For MgSe (rock salt), the minimum direct gap depends on the strain along [111] under uniaxial stress. This search finds the strain along [111] under uniaxial stress that gives a minimum direct gap of 3.33 eV, within 0.01 eV. The calculations are done with r2SCAN in VASP 6.6.1. Runs are possible only at the following settings: -3, -2, -1 and 0 %.

The search starts at 0 %. The result is 3.45 eV.

The first run used the setting at one end of the range, and its value is too high. Only settings on one side of it remain. The next run uses -2 %. It gives 3.35 eV.

The direction was right, but the step was too small. A run at -3 %, further along, follows. The result is 3.30 eV.

Between -3 % and -2 % there is no further setting to try. The target of 3.33 eV falls between their two results, but both miss the tolerance. The best available setting is -2 %, which gives 3.35 eV. A linear estimate puts the target at roughly -2.4 %.